The question addressed is which pressure brings the mean nearest-neighbour distance of Re (hcp) to 2.707 Å, within 0.002 Å. Answers are obtained from PET-MAD-S 1.6 calculations carried out in UPET. Calculations are available only at the following settings: 0, 2.5, 5, 7.5 and 10 GPa.

At 0 GPa, the initial calculation yields 2.743 Å.

The result up to this point is too high. Given that pressure usually brings the atoms closer together, the setting 5 GPa is examined next. It gives 2.725 Å.

A linear estimate from the two latest runs gives approximately 10.0 GPa. The nearest available setting is 10 GPa, where the result is 2.707 Å.

This is within the tolerance around the target, and no further runs are needed. The search required three runs in total.

The table that follows lists each of the runs described above, ordered as they were performed.

```
pressure (GPa)  mean nearest-neighbour distance (Å)
0                                             2.743
5                                             2.725
10                                            2.707
```